Question: what pressure gives VSi5C6 (P-4m2) a lattice parameter a of 3.0568 Å, within 0.0020 Å? The runs below use PBEsol as implemented in Quantum ESPRESSO. The settings I can compute are limited to 0, 2.5, 5, 7.5 and 10 GPa.

I start at 0 GPa and obtain 3.0904 Å. Result so far: too high. It is known that pressure usually shortens the lattice parameters, which points to 2.5 GPa. That run gives 3.0789 Å.

The linear estimate from the last two runs is about 7.3 GPa. I run the closest setting, 7.5 GPa, and get 3.0573 Å. This result lies within the tolerance of the target, and I stop after three runs.